Suppose we need a crystal with an ionisation energy of 8.629 eV, within 0.100 eV, and we have 14 films with (100) faces to choose from. The ionisation energy is calculated with HSE06 in the unnamed plane-wave code, one candidate at a time. Before these calculations, the crystal structures had already been relaxed with a different method, PBEsol.

Before we start, it helps to look at what earlier calculations tell us. The following table gives the band gap for each candidate.

| candidate | crystal structure | film | band gap (eV) |
|---|---|---|---|
| BaSrCu2O3(100) | – | 13 Å, Sr at the surface | 3.2 |
| MgTaNbO6(100) | P-42_1m | 9.5 Å | 4.4 |
| AlGa4As3P2(100) | I-4m2 | 7.9 Å | 1.7 |
| AlGaInSb3(100) | Imm2 | 6.7 Å | 0.4 |
| Li2ScInO4(100) | I-4m2 | 6.4 Å | 3.9 |
| La5As4P(100) | Immm | 4.3 Å | 1.4 |
| NbAlO4(100) | P2_1 | 9.7 Å | 4.0 |
| Al3In2P5(100) | Imm2 | 8.0 Å | 2.2 |
| In2CuAgS4(100) | I-4 | 14.0 Å | 1.7 |
| CdCu2SiTe4(100) | I-42m | 15.2 Å | 1.1 |
| Sr2Fe2Se2OF2(100) | I4/mmm | 4.0 Å | 1.8 |
| ZnBeGeSnP4(100) | I-4 | 13.5 Å | 0.5 |
| AlIn2Sb2As(100) | Imm2 | 4.4 Å | 1.9 |
| MgTe3(100) | P-42_1m | 3.9 Å | 1.6 |

A helpful pattern comes from earlier results for films with (100) faces: when the band gap is larger, the ionisation energy is mostly higher too. We use this to decide where to look. The first candidate is CdCu2SiTe4(100), and the calculation gives an ionisation energy of 5.762 eV. That falls short of the target, so we move to a larger band gap and calculate Li2ScInO4(100) (3.9 eV). The result is 6.045 eV. Since the result is too low, the next candidate should have a larger band gap. MgTaNbO6(100), at 4.4 eV, gives 9.148 eV. Estimate by straight line: band gap ≈ 4.3 eV. Next NbAlO4(100) (4.0 eV): 8.605 eV. Since this result falls within the tolerance, we have found the crystal that matches 8.629 eV, after four runs.